**Screening crystals that contain nitrogen for a target density**

The task is to find, among 12 crystals that contain nitrogen, a crystal whose density is 6.20 g/cm³ within 0.20 g/cm³. Each candidate is calculated in turn with LDA, using CP2K.

Each candidate's mean atomic mass is available in advance, and the values are set out below.

| candidate | structure | mean atomic mass (u) |
|---|---|---|
| GaIn3N4 | Pm | 59 |
| Al3BP2N2 | P-4m2 | 23 |
| Ga4SbN3 | P3m1 | 55 |
| AlIn3Sb3N | R3m | 94 |
| Bi4IN | P3m1 | 163 |
| ZnGeN2 | P3m1 | 42 |
| GaB5As2N4 | P3m1 | 27 |
| Y2ScAlN4 | P4mm | 38 |
| YSc4N5 | R-3m | 34 |
| ZrGePb2N4 | Cm | 79 |
| In4SbAsN2 | P3m1 | 85 |
| Ge2SiN4 | I-42d | 33 |

For crystals that contain nitrogen, earlier results indicate that the density is mostly higher where the mean atomic mass is higher. We let this steer the search. For the first candidate, ZrGePb2N4, we obtain a density of 8.42 g/cm³. The result is above the target. The next candidate should have a lower mean atomic mass, and Ge2SiN4, at 33 u, gives 5.24 g/cm³. Drawing a straight line through the two most recent results, we expect the target near a mean atomic mass of 47 u. The closest remaining candidate is ZnGeN2, at 42 u, which yields 6.17 g/cm³. That matches the target of 6.20 g/cm³, so this crystal is the one sought.